This memo records a search for the share of Hf replaced by Zr at which HfO2 (P4_2/nmc) has a lattice parameter a of 3.602 Å, within 0.002 Å, using MS0 in VASP 6.6.1. The accessible settings are limited to 0, 25, 50, 75 and 100 %.

At 50 %, the first result is 3.581 Å. Too low. To establish the direction, the next run is at 0 %, which gives 3.559 Å. From a straight line through the two latest results, the target falls at roughly 98 %. The closest available setting is 100 %. It yields 3.603 Å. This is within tolerance of the target, and the search ends.